## Tuning the density of BaMnBiP (I4/mmm) by strain along [001] under uniaxial stress

Goal: find the strain along [001] under uniaxial stress at which BaMnBiP (I4/mmm) has a density of 6.74 g/cm³, within 0.01 g/cm³. We use MACE-MPA-0 calculations in MACE 0.3.16. Values are available at -4.5, -3, -1.5 and 0 %. Other settings have no entries.

The search begins at 0 %, with a result of 6.63 g/cm³.

So far the result is too low. We know that stretching a crystal usually lowers its density. This points to −1.5 %, which gives 6.69 g/cm³.

By a straight line through the last two points, the target lies at about −2.7 %. Nearest setting: −3 %. Result: 6.74 g/cm³.

This is within the tolerance. The search ends here.